We search for the shear strain between [0001] and [11-20] that brings the band gap of SiC (R3m) to 1.814 eV within 0.007 eV, using PBEsol in VASP 6.6.1. Runs are available at 0, +0.75, +1.5 and +2.25 % and at no other setting.

The first run, at 0 %, gives 1.836 eV. With the first run at an end setting already too high, the search continues in the one direction left open. It tries +0.75 % and obtains 1.800 eV. Settings 0 % and +0.75 % are neighbours, and their results enclose the target of 1.814 eV. Neither result lies within the tolerance, so the search stops without a match. The nearest result belongs to +0.75 % (1.800 eV), and a straight line between the two reaches 1.814 eV at roughly +0.46 %.